Which pressure gives InN (wurtzite) a linear thermal expansion coefficient at 300 K of 3.1 ×10⁻⁶/K, within 0.1 ×10⁻⁶/K? Each run is a PBEsol calculation in VASP. Runs are limited to 0, 1.5, 3 and 6 GPa.

Starting at 0 GPa, the result is 3.8 ×10⁻⁶/K.

First run at an extreme setting: the value is too high. All remaining settings lie on one side of it. Next is 1.5 GPa, with a result of 3.4 ×10⁻⁶/K.

Drawing a straight line through the last two results gives about 2.6 GPa. 3 GPa is the nearest setting and yields 3.1 ×10⁻⁶/K.

This is within the tolerance, so the search ends.